The question considered here is which strain along [0001] under uniaxial stress gives BaSrAu10 (P6/mmm) a uniaxial stress of 0.6 GPa, to within 0.1 GPa. It is answered with PET-MAD-S 1.6 calculations carried out in UPET. The set of settings at which calculations were possible is limited to -1.6, -0.8, +0.8 and +1.6 %.

At +1.6 %, the initial run yields 1.2 GPa. The search has so far produced a value that is too high. As more stretching needs more tensile stress, the next run is made at −0.8 %, which returns −0.7 GPa.

On a linear estimate from the last two points, the target should be reached at roughly +0.84 %. At +0.8 %, the nearest setting available, the calculation gives 0.6 GPa. This meets the target: at +0.8 %, the value is 0.6 GPa.